The task is to find, among 13 crystals that contain tin, one with an elastic constant C44 of 49.6 GPa within 2.0 GPa. Each candidate is calculated in turn with SevenNet-l3i5+D3(BJ) in SevenNet 0.13.0. Given data: the volume per atom of every candidate, taken from earlier calculations.

```
candidate,volume per atom (Å³)
SiGeSn2O8 (I-4),10.3
SnSe2 (CdI2 type),26.2
TiSnSe3S (P3m1),22.6
Sn4SeS7 (P3m1),23.4
SnPbBr6 (P312),34.7
ZnAl2SnO6 (P-3m1),11.2
TiSnPb2O6 (P4mm),13.4
WSnS4 (P-6m2),19.4
MgSnO2 (I4mm),16.8
TiSn2Se3S3 (P3m1),22.6
Zn4SiSnO8 (I-4),12.6
ZnSnO3 (R3m),12.1
Pt2SnS6 (P-31m),19.7
```

To choose the next candidate, use the trend seen earlier for crystals that contain tin: those with a larger volume per atom mostly have a lower elastic constant C44.

The search begins with Sn4SeS7, which gives 7.7 GPa.

The result lies below the target, so ZnAl2SnO6, whose volume per atom is smaller at 11.2 Å³, is tried. It gives 47.8 GPa.

This is the crystal that was looked for, so the search ends here.